Aim: to find the biaxial strain in the (001) plane at which the maximum zone-centre phonon frequency without LO shift of RuO2 (rutile) reaches 729.8 cm⁻¹, within 5.0 cm⁻¹. Method: PET-OMat-S calculations in UPET 0.3.1. The protocol allows calculations at -2.25, -1.5, -0.75 and 0 % and at no intermediate or further settings.

An initial run at 0 % returns 670.0 cm⁻¹. Since the result at the extreme setting was already too low, the search continues on the one remaining side with −1.5 %, which gives 715.6 cm⁻¹. On a linear estimate the target lies at about −1.97 %. Of the settings available, −2.25 % is nearest. It gives 738.7 cm⁻¹. The target of 729.8 cm⁻¹ falls between the results for −2.25 % and −1.5 %, which are neighbouring settings, and no available setting lies between them. Both results miss the tolerance. The better of the two is −2.25 %, with 738.7 cm⁻¹, and a straight-line estimate puts the target at about −1.96 %.